The task is to determine at which pressure the density of AlIn4Sb5 (Imm2) comes to 5.695 g/cm³ within 0.010 g/cm³. Each run is a PBEsol+D3(BJ) calculation in SIESTA. The setting cannot be varied freely here, because results can be obtained at 0, 0.5, 1, 1.5 and 2 GPa and at no other values.

The first run, at 0 GPa, gives 5.543 g/cm³. At this stage the value is too low. It is known that pressure raises the density, and so the setting 1 GPa should bring the value closer to the target. The run gives 5.650 g/cm³. From a linear estimate through the last two runs, the target should lie near 1.42 GPa. The closest setting on offer is 1.5 GPa, which gives 5.700 g/cm³. Since this is close enough to the target of 5.695 g/cm³, no further runs are needed.